Using PET-OMAD-S+D3(BJ) in UPET 0.3.1, we look for the biaxial strain in the (0001) plane that brings the mean nearest-neighbour distance of LiScS2 (R-3m) to 2.507 Å, within 0.001 Å. We're limited here, because the only settings available for a run are -3, -2, -1 and 0 %.

We start at 0 %, which gives 2.537 Å. The value so far is too high, and since stretching a crystal usually moves its atoms apart, the next setting to try is -1 %, which gives 2.527 Å.

The linear estimate from the last two runs is about -3.0 %. We take -3 %, as close as we can get, which gives 2.507 Å. This lands close enough to 2.507 Å, so we are done after three runs.

Below, the runs we just went through are gathered into a single table, kept in the order they were done.

| strain (%) | mean nearest-neighbour distance (Å) |
|---|---|
| 0 | 2.537 |
| -1 | 2.527 |
| -3 | 2.507 |